## Finding a suitable band gap among crystals that contain indium

The question addressed here is which of 10 crystals that contain indium reaches a band gap of 1.2 eV, allowing a deviation of 0.1 eV. Candidates were calculated singly with r2SCAN in GPAW 26.7.0. All calculations start from structures relaxed with PBEsol. Each candidate is listed below together with its known mean atomic mass.

```
candidate      structure  mean atomic mass (u)
InFe3O6               R3                 37.83
Zr4In2FeCo2Ni       Amm2                 82.69
Rb2ScInSe4         I-42m                 80.82
InAgSe2            I-42d                 95.16
In4Ni7Au           P-6m2                 88.93
Y2InN3            I4/mmm                 55.78
GaInP2             P-4m2                 61.62
AlGaIn5BP8            Pm                 58.09
ScInN2             I-42d                 46.95
InAg                R-3m                111.34
```

For crystals that contain indium, earlier results indicate that the band gap is mostly smaller where the mean atomic mass is higher. The choice of candidates follows this tendency.

For Zr4In2FeCo2Ni, the first candidate, the calculated band gap is 0.0 eV. To raise the result, a candidate with a lower mean atomic mass is needed. AlGaIn5BP8, at 58.09 u, gives 0.7 eV. Linear estimate from the last two points: target at a mean atomic mass of about 40.52 u. Closest remaining candidate: InFe3O6, at 37.83 u. Result: 1.5 eV. Linear estimate from the last two results: a mean atomic mass of about 45.43 u. The closest remaining candidate is ScInN2, at 46.95 u. It gives 2.3 eV. The result for ScInN2 does not follow the expected trend and moves away from the target. The mean atomic mass is therefore only a partial guide, and further candidates are considered. To lower the result, a candidate with a higher mean atomic mass is needed. Y2InN3, at 55.78 u, gives 1.2 eV. The result falls within the tolerance, so this crystal is the one that was looked for, and the search ends after five runs.